The strain along [100] under uniaxial stress is sought at which the mean nearest-neighbour distance of Ba2SrTi3O9 (Cmmm) reaches 2.1446 Å, within 0.0010 Å. This is answered by calculations with SevenNet-l3i5 in SevenNet. Available settings: -2.4, -1.2, 0, +1.2 and +2.4 %. No other settings can be run.

The starting point is 0 %. There, 2.1603 Å is found.

The present value is too high. The side to search is set by a known relation: stretching a crystal usually moves its atoms apart. Accordingly -1.2 % is used. It yields 2.1533 Å.

A straight line through the last two results points to about -2.7 %. The closest available setting, -2.4 %, gives 2.1442 Å.

This meets the target: 2.1442 Å at -2.4 %. The total is three runs.

The table below lists each run from the text above. The order is that in which the runs were made.

```
strain (%)  mean nearest-neighbour distance (Å)
0                                        2.1603
-1.2                                     2.1533
-2.4                                     2.1442
```